So here's the problem: for B2PN (Pmm2), what pressure gives a density of 2.325 g/cm³, to within 0.005 g/cm³? We'll work it out with rev-vdW-DF2 calculations in VASP. The set of possible runs is limited to 0, 0.5, 1 and 1.5 GPa.

The first run, at 0 GPa, gives 2.222 g/cm³.
The value so far is too low. We know that pressure raises the density, so the next setting should lie on the side that corrects this. That points to 0.5 GPa, which gives 2.261 g/cm³.
A linear estimate from the last two points puts the target near 1.32 GPa. So we go to 1.5 GPa, the closest available setting, and get 2.325 g/cm³.
This is close enough to the target of 2.325 g/cm³, and we can stop.